Using PBEsol as run in VASP, calculations are performed for Co4Si3Ge (R3) at several values of the shear strain between [0001] and [11-20] until its mean nearest-neighbour distance lies within 0.0005 Å of 2.3040 Å. The calculations are possible at the settings 0, +0.75, +1.5 and +2.25 % and at no others.

At 0 %, the first run gives a value of 2.3133 Å. With the first run at an extreme setting and its value too high, all remaining choices lay on one side. Of these, +1.5 % was taken next. Its result was 2.3073 Å. By a linear estimate from the two most recent runs, the target lies at about +2.33 %. The calculation at the nearest available setting, +2.25 %, gives 2.3041 Å. This is close enough to the target to end the search, which took three runs in total.